We want to find the strain along [0001] under uniaxial stress at which Zr3Si5C8 (P3m1) has a mean nearest-neighbour distance of 1.9634 Å, give or take 0.0010 Å. The runs use PBE in VASP. Keep in mind that calculations can be run only at -1, 0, +1 and +2 %, so the answer has to be one of these settings.

The first run, at +2 %, gives 1.9723 Å. The result so far is too high, and stretching a crystal usually moves its atoms apart. On that basis the search continues with +1 %, which returns 1.9631 Å. That is close enough to the target of 1.9634 Å, and the search stops after two runs. If we interpolate between the runs, the setting for exactly 1.9634 Å comes out at about +1.03 %.